# Searching crystals of space group Pmm2 for a specified minimum direct gap

Among 8 crystals of space group Pmm2, one with a minimum direct gap of 2.209 eV to within 0.040 eV is sought. Candidates are calculated one after another, using G0W0@PBE in VASP 6.6.1. Before these calculations, all structures were relaxed with rev-vdW-DF2.

The mean atomic mass of each candidate is already known and is listed below.

| candidate | mean atomic mass (u) |
|---|---|
| WMo3Se8 | 91.95 |
| GaB3As2N2 | 35.00 |
| NbReW2S8 | 75.27 |
| WMo3Te8 | 124.37 |
| Ga2B2AsN3 | 34.75 |
| WMo3S8 | 60.68 |
| Al2B2AsN3 | 24.07 |
| Ge4Se3S | 69.94 |

Earlier results show that for crystals of space group Pmm2 the minimum direct gap is mostly smaller when the mean atomic mass is higher. The choice of candidates follows this trend.

1. For the first candidate, Ge4Se3S, the minimum direct gap comes out as 0.913 eV.
2. Since the value falls short of the target, the search moves to a lower mean atomic mass and takes Ga2B2AsN3 (34.75 u). Its result is 2.187 eV.

With this result the target of 2.209 eV is met within the tolerance, and the search among the crystals ends here.